## Target lattice parameter a for NaCl (rock salt): scan of share of Cl replaced by I

Which share of Cl replaced by I gives NaCl (rock salt) a lattice parameter a of 3.949 Å within 0.030 Å? Runs with PBEsol in VASP answer this. Calculations can be run at 0, 33.3, 66.7, 83.3 and 100 % and at no other settings.

First run at 100 % gives 4.521 Å. With the value from the extreme setting too high, the search moves inward to 66.7 %, which gives 4.371 Å.

Right direction, not far enough. Next 33.3 %: 4.166 Å. The step helped but not enough. Continuing to 0 % gives 3.956 Å. That matches 3.949 Å within tolerance, and the search stops here, after four runs.